At which pressure does the mean nearest-neighbour distance of GaAlAs2 (P3m1) reach 2.424 Å, within 0.001 Å? We answer this with GFN1-xTB calculations in tblite. Only the settings 0, 0.5, 1, 1.5 and 2 GPa are available, so the search is limited to these values.

The search opens with a run at 0 GPa, which gives 2.446 Å. The value so far is too high. Since pressure usually brings the atoms closer together, we move to 1 GPa, which gives 2.433 Å. A linear estimate based on the last two runs gives 1.69 GPa. Next is 1.5 GPa, the closest available setting, with a result of 2.427 Å. Right direction, but still short. Going on to 2 GPa gives 2.422 Å. The search stops here. The results for 1.5 GPa and 2 GPa, adjacent settings, enclose the target of 2.424 Å, but neither is close enough. We record 2 GPa, with 2.422 Å, as the closest, and estimate by linear interpolation that the target would be reached at about 1.80 GPa.